This section determines, by Tersoff calculations in LAMMPS, the share of Si replaced by Ge for which the Debye temperature of Si (diamond) is 383.11 K, within 5.00 K. The setting can take only the values 0, 25, 50, 87.5 and 100 %, and no others are available for calculation.

The search begins at 87.5 %, where the result is 396.98 K. Since the value is too high and its dependence on the setting is not yet known, a further run is made at 100 %. It gives 383.27 K. This result lies within the tolerance, and the search ended.